### Choosing the biaxial strain in the (001) plane for a desired in-plane stress in PtS (P4_2/mmc)

At which biaxial strain in the (001) plane does the in-plane stress of PtS (P4_2/mmc) come to -1.104 GPa, within 0.200 GPa? This is determined here with PET-OMAD-S calculations carried out in UPET. For this question, the available settings are -1.5, -0.75, +0.75 and +1.5 %. Runs at any setting in between cannot be made.

At +0.75 %, the first run gives a value of 0.974 GPa. So far the value is too high. Since more stretching needs more tensile stress, the next setting should lie on the side that corrects this, and -1.5 % was chosen. It gave -2.010 GPa. By a linear estimate from the two most recent runs, the target lies at about -0.82 %. The calculation at the nearest available setting, -0.75 %, gives -1.036 GPa. This is close enough to the target to end the search, which took three runs in total.

The following table gathers the runs described above and gives them in the order in which they were done.

| strain (%) | in-plane stress (GPa) |
|---|---|
| 0.75 | 0.974 |
| -1.5 | -2.010 |
| -0.75 | -1.036 |